**The maximum zone-centre phonon frequency without LO shift across crystals that contain sulfur and the search for a chosen value**

The question addressed here is which of 8 crystals that contain sulfur has a maximum zone-centre phonon frequency without LO shift of 288.75 cm⁻¹, within 3.00 cm⁻¹. The maximum zone-centre phonon frequency without LO shift is calculated with optB88-vdW in SIESTA for one candidate at a time. The search can draw on the mean atomic mass, known for every candidate and set out in the table below.

| candidate | structure | mean atomic mass (u) |
|---|---|---|
| ZnHgSeS | R3m | 94.25 |
| HgPbS2 | P3m1 | 117.98 |
| Mg3Se2S | I-4m2 | 43.82 |
| HgS | wurtzite | 116.33 |
| Cd3Se2S | I-4m2 | 87.87 |
| Ge2SeS | Pmn2_1 | 64.07 |
| CdHgSeS | R3m | 106.01 |
| PtSnS4 | P2/m | 73.67 |

For crystals that contain sulfur, earlier results indicate that a higher mean atomic mass mostly comes with a lower maximum zone-centre phonon frequency without LO shift. This relation is used to direct the search. Starting with HgPbS2, the calculation gives a maximum zone-centre phonon frequency without LO shift of 267.62 cm⁻¹. The result lies below the target, so the next candidate should have a lower mean atomic mass. This is CdHgSeS, whose mean atomic mass is 106.01 u, and it yields 255.40 cm⁻¹. The outcome for CdHgSeS goes against the rule of thumb, since it lies further from the target, and so the mean atomic mass cannot be all that matters. The search carries on. With the value too low, the next choice is Cd3Se2S, which has a lower mean atomic mass of 87.87 u and gives 255.15 cm⁻¹. Against the rule of thumb, Cd3Se2S takes the value further from the target, so the mean atomic mass evidently does not decide the outcome on its own. The search goes on from here. With the value too low, the next choice is Ge2SeS, which has a lower mean atomic mass of 64.07 u and gives 286.92 cm⁻¹. This crystal is therefore the one that was sought, and the search ends here.